### Step by step: setting the maximum zone-centre phonon frequency without LO shift of CdO (wurtzite) with the strain along [11-20] under uniaxial stress

Our goal is a maximum zone-centre phonon frequency without LO shift of 439.60 cm⁻¹ for CdO (wurtzite), within 0.90 cm⁻¹, and the setting we can change is the strain along [11-20] under uniaxial stress. We find it by running PBEsol calculations in VASP. We cannot choose any setting we like here. The only ones we can run are -2, -1, 0, +1 and +2 %.

To start, we run the calculation at +1 %. It gives 431.12 cm⁻¹. The result is lower than we want, but one run cannot tell us the direction to take. We therefore make a second run at −1 %, which gives 439.48 cm⁻¹. We have reached 439.60 cm⁻¹ within the tolerance, and the search ends here.